Among 12 crystals of three elements, one is sought whose effective hole mass equals 0.411 mₑ to within 0.080 mₑ. Calculations with PBEsol in VASP are made for a single candidate at a time.

The band gap of each candidate is known from earlier calculations and is listed below.

| candidate | structure | band gap (eV) |
|---|---|---|
| TiSi2C3 | I-4m2 | 0.754 |
| Si2CN4 | P2_1/m | 1.996 |
| CaIn2Te4 | I-4 | 1.047 |
| AgPO3 | R3m | 1.088 |
| Pb2TeS | R-3m | 0.393 |
| BeSiAs2 | I-42d | 0.897 |
| Cd3SeS2 | I-4m2 | 0.772 |
| BeAgN | P2_1/c | 1.101 |
| Be6Te5S | Cm | 1.699 |
| PbAs2O6 | P-31m | 2.189 |
| B3AsN2 | I-4m2 | 0.584 |
| LaOF | R-3m | 4.242 |

Previous results show a tendency, within crystals of three elements, for a larger band gap to go with a larger effective hole mass. This informs the order in which candidates are examined. The search starts with Si2CN4, which gives 1.020 mₑ. The result lies above the target. The next choice, AgPO3, has a smaller band gap of 1.088 eV and gives 3.323 mₑ. With AgPO3 the value drifted away from the target instead of approaching it. This indicates that the band gap is not the whole story, and the search continues. With the value above the target, a candidate with a smaller band gap is needed, and Pb2TeS (0.393 eV) gives 0.113 mₑ. A straight line through the two most recent results gives an estimated band gap of 0.458 eV for the target. B3AsN2, whose band gap of 0.584 eV is the nearest available, gives 0.399 mₑ. The result is within tolerance of the target, which identifies this as the crystal sought.